How I found the strain along [11-20] under uniaxial stress for a chosen uniaxial stress in SiC (P6_3mc)

At what strain along [11-20] under uniaxial stress does SiC (P6_3mc) reach a uniaxial stress of -137.966 GPa, within 8.000 GPa? I worked it out with Tersoff calculations in LAMMPS. Keep in mind that I can only compute at -3, -1.5, +1.5 and +3 %.

First I tried -1.5 %. That gives -7.641 GPa. So far the value is too high. We know that more stretching needs more tensile stress, so the next setting I tried was -3 %. It gave -141.558 GPa. Since this is within the tolerance, I ended the search here. Between the runs, an interpolation puts exactly -137.966 GPa at about -2.96 %.